### Reaching a chosen strain normal to the plane in ScTi3C4 (Cmmm) by adjusting biaxial strain in the (010) plane

Our aim is to tune the biaxial strain in the (010) plane until the strain normal to the plane of ScTi3C4 (Cmmm) equals -0.6 % within 0.1 %, with every step computed using PBEsol in VASP 6.6.1. The calculations, however, can only be carried out at -3, -1.5, +1.5 and +3 %, and at no other settings.

The search opens with a run at +3 %, and the result is -1.3 %.

The result up to this point is too low. It is known that a crystal that is stretched in a plane usually gets thinner across it, so the setting has to be shifted accordingly, and with +1.5 % the calculation gives -0.7 %.

This meets the target of -0.6 % within the tolerance, and so the search is finished.